For 8 crystals of space group Imm2 that contain arsenic I look for a lattice thermal conductivity at 300 K of 7.99 W/(m K), allowing 0.90 W/(m K). The lattice thermal conductivity at 300 K is calculated in UPET with PET-OMAD-S, one candidate after another.

I list the Debye temperature of each candidate as found in earlier calculations.

| candidate | elastic Debye temperature (K) |
|---|---|
| Al5Sb3As2 | 307 |
| In5SbAs4 | 220 |
| Al5SbAs4 | 343 |
| B3SbAsP | 590 |
| Al2InAs3 | 301 |
| In5Sb3As2 | 206 |
| Ga5SbAs4 | 298 |
| AlIn2As3 | 258 |

Among crystals of space group Imm2 that contain arsenic, a higher Debye temperature has mostly gone with a higher lattice thermal conductivity at 300 K in earlier results. I let this guide which candidate to try.

I start with Al2InAs3 and obtain 17.81 W/(m K).

That is too high, so I turn to a crystal with a lower Debye temperature: AlIn2As3, whose Debye temperature is 258 K. It gives 12.96 W/(m K).

On a straight line through the last two results the target lies at a Debye temperature of about 214 K, so I go to In5SbAs4, which comes nearest among the rest at 220 K. It yields 9.40 W/(m K).

Since the result lies above the target, I choose a candidate with a lower Debye temperature. It is In5Sb3As2 (206 K), and the result is 7.65 W/(m K).

With this result the crystal matches the target, and I stop.